Among 10 crystals that contain carbon, which one has a density of 1.4 g/cm³ (within 0.2 g/cm³)? We compute candidates singly with r2SCAN+rVV10 in VASP. Each candidate comes with a known mean atomic mass, listed below.

```
candidate,mean atomic mass (u)
GeSn6C5 (P3m1),70.41
Rb2PtC2 (P-3m1),78.01
Se2C (Pbcn),56.65
Si5C3 (P-43m),22.06
H4CN2O (P-42_1m),7.51
ZnH6C2 (P2_1/c),10.61
MgBeC4 (Cmmm),13.56
Mg3BeC8 (Immm),14.83
GeC (P6_3mc),42.32
Se2C (Pnma),56.65
```

Earlier results on crystals that contain carbon guide the search. In that group, crystals whose mean atomic mass is higher mostly have a higher density.

First we compute ZnH6C2 and find a density of 1.9 g/cm³.

The value lies above the target, so the next candidate has a lower mean atomic mass: H4CN2O at 7.51 u, giving 1.5 g/cm³.

With this the target 1.4 g/cm³ is reached, and this crystal is our answer. The search uses two runs.